At which thickness of a film with (11-20) faces does the ionisation energy of ZnCdTe2 (P3m1) come to 5.70 eV, within 0.01 eV? Calculations with r2SCAN, run in VASP 6.6.1, are used to find out. Calculations are available only at 6.6, 8.8, 11 and 13.3 Å.

The search begins at 8.8 Å, which gives 5.65 eV. Too low, but with only one point the direction is unclear. A second run at 6.6 Å gives 5.70 eV. The result is within the tolerance, and no further runs are needed.